At what shear strain between [0001] and [11-20] does the band gap of CdS (wurtzite) reach 2.334 eV, within 0.004 eV? We answer this with GLLB-SC calculations in GPAW. The structures used here come from an earlier relaxation with HSE06. The calculations can be done at 0, +1.5, +3 and +4.5 %. No other settings are available.

The first try is at 0 %, and it gives 2.384 eV. The first run sat at one end of the settings, and the value was too high. There is nowhere to go but the other way. So the next run uses +3 %, which gives 2.336 eV. Good, that is within the tolerance. No more runs are needed.